## Which biaxial strain in the (001) plane gives Li6AsClO5 (F-43m) the minimum direct gap I want

To find the biaxial strain in the (001) plane at which the minimum direct gap of Li6AsClO5 (F-43m) comes to 4.47 eV, give or take 0.01 eV, I did a series of rSCAN runs in GPAW. I have 0, +0.75, +1.5 and +2.25 % to choose from when setting up runs, and nothing in between.

I began with 0 % and got 4.59 eV. Since the starting setting was already an extreme one and the result was too high, I could only move in one direction. The next run, with +0.75 %, gives 4.56 eV. Still short of the target in the same direction. At +1.5 % the result is 4.51 eV. Drawing a straight line through the last two results puts the target near +2.10 %. So next is +2.25 %, giving 4.47 eV. This meets the target of 4.47 eV within the tolerance, and I stopped after four runs.